In this example we wanted to know at which pressure the band gap of AlAs (zinc blende) reached 1.277 eV, within 0.006 eV. We answered this with LDA calculations in SIESTA. We could only run calculations at 0, 2, 4 and 6 GPa, so we limited the search to these settings.

Our first run was at 0 GPa. It gave 1.406 eV. We had started at one end of the range, and the result there was already too high. Because no setting lay further out on that side, the search could only continue in the other direction. The next run used 4 GPa and returned 1.318 eV. A straight line through the last two runs reached the target at about 5.9 GPa. The nearest setting available was 6 GPa, which gave 1.278 eV. The value lay within the tolerance, and the search was complete after three runs.